Using LDA in VASP 6.6.1, we calculate the electron affinity of 10 sheets that contain selenium one by one until a value of 4.073 eV, within 0.050 eV, turns up. These calculations start from structures that had already been relaxed with rVV10. For each candidate, the band gap from earlier calculations is listed here.

| candidate | form | band gap (eV) |
|---|---|---|
| WSe2 | 3 layers | 1.09 |
| Bi4Se3S3 | single layer | 0.97 |
| Sc2Ge2Se5 | 2 layers | 0.84 |
| GeSnSb4Se8 | 2 layers | 0.21 |
| GeSe | 4 layers | 0.88 |
| Ge2SeS | single layer | 1.43 |
| MoSe2 | single layer | 1.39 |
| PbAs2Te2Se2 | 2 layers | 0.37 |
| Sb2Se3 | 2 layers | 0.67 |
| HfIn2Se3 | 2 layers | 0.23 |

Earlier results for sheets that contain selenium show that those with a larger band gap mostly have a smaller electron affinity. We use this to guide the choice.

For PbAs2Te2Se2, the first crystal calculated, the electron affinity is 4.852 eV. The last value is too high. A larger band gap points to GeSe, at 0.88 eV, which gives 4.056 eV. This is the crystal we were looking for, so the search ends here.